At which biaxial strain in the (0001) plane does the density of CdTe (wurtzite) reach 5.330 g/cm³, within 0.010 g/cm³? This is determined here through revPBE calculations in GPAW. Calculations are available only at the following settings: 0, +1, +2 and +3 %.

The search begins at +3 %, which gives 5.159 g/cm³. At this stage the result is too low. It is known that stretching a crystal usually lowers its density. The search therefore moves to +2 %, where the value is 5.228 g/cm³. The direction was correct, though the step was too small. At +1 %, further on, the value is 5.298 g/cm³. The last step went in the right direction but not far enough, so 0 % is tried next. It gives 5.369 g/cm³. The results for the adjacent settings 0 % and +1 % enclose the target of 5.330 g/cm³, yet both lie outside the tolerance. The search thus ends without a match. The better of the two is +1 %, at 5.298 g/cm³. Linear interpolation between the results indicates a crossing at about +0.5 %.

The complete record of runs, in the order in which they were made, is as follows.

| strain (%) | density (g/cm³) |
|---|---|
| 3 | 5.159 |
| 2 | 5.228 |
| 1 | 5.298 |
| 0 | 5.369 |